**Target electron affinity among films that contain antimony**

This page records a search among 11 films that contain antimony for an electron affinity of 4.002 eV, with a tolerance of 0.030 eV. Each candidate is calculated in turn with PBEsol in VASP.

From previous calculations, the mean nearest-neighbour distance of each candidate is as follows.

```
candidate,crystal structure,film,mean nearest-neighbour distance (Å)
BSbO4(100),I-4,12.0 Å,1.532
Sb4Te5Se(010),C2/m,8.5 Å,2.762
Ga3SbAs2(010),Imm2,18.6 Å,2.482
InSb(10-10),wurtzite,4.0 Å,2.804
Ga2InSb3(11-20),P3m1,8.8 Å,2.671
BSb(110),zinc blende,7.4 Å,2.227
CoSbS(001),P2_13,5.8 Å,2.251
Bi2Sb2Te3Se3(010),C2/m,4.2 Å,2.686
GaSb(110),zinc blende,17.3 Å,2.640
Al2Ga3Sb3As2(010),Cm,4.2 Å,2.475
AlGa2SbAs2(100),Imm2,4.1 Å,2.443
```

For films that contain antimony, previous results suggest that the electron affinity is usually smaller when the mean nearest-neighbour distance is larger. This steers the search.

Starting with Bi2Sb2Te3Se3(010), the result is 3.488 eV. The value falls short of the target, which points to a smaller mean nearest-neighbour distance. The next candidate is BSb(110), with 2.227 Å, giving 4.664 eV. The last two results, taken on a straight line, reach the target at a mean nearest-neighbour distance of approximately 2.485 Å. The candidate closest to this value is Ga3SbAs2(010) (2.482 Å), for which the result is 4.055 eV. This is above the target, so we move to a crystal with a larger mean nearest-neighbour distance, namely GaSb(110) (2.640 Å), which gives 4.097 eV. The result for GaSb(110) has moved away from the target, against the rule of thumb, so the mean nearest-neighbour distance is clearly not all that counts. The search continues. Since the value is too high, a crystal with a larger mean nearest-neighbour distance comes next. That is Ga2InSb3(11-20), at 2.671 Å, and it yields 3.998 eV. This is the crystal we were looking for, so the search ends here.